Which biaxial strain in the (001) plane brings Na3BiO4 (Cmmm) to the target mean nearest-neighbour distance?

This part looks for the biaxial strain in the (001) plane that gives Na3BiO4 (Cmmm) a mean nearest-neighbour distance of 2.2374 Å, within 0.0010 Å. All runs use PET-OMat-S in UPET 0.3.1. The workflow supports runs at -2.4, -1.6, -0.8 and 0 % and at no other settings.

To begin with, we calculate at 0 % and get 2.2533 Å. So far the result is too high. We know that stretching a crystal usually moves its atoms apart, and that points the search toward -0.8 %. The run with -0.8 % gave 2.2453 Å. A linear estimate based on the last two runs gives about -1.59 %. The closest available choice is -1.6 %, which yields 2.2376 Å. That falls within the tolerance, which finishes the search after three runs.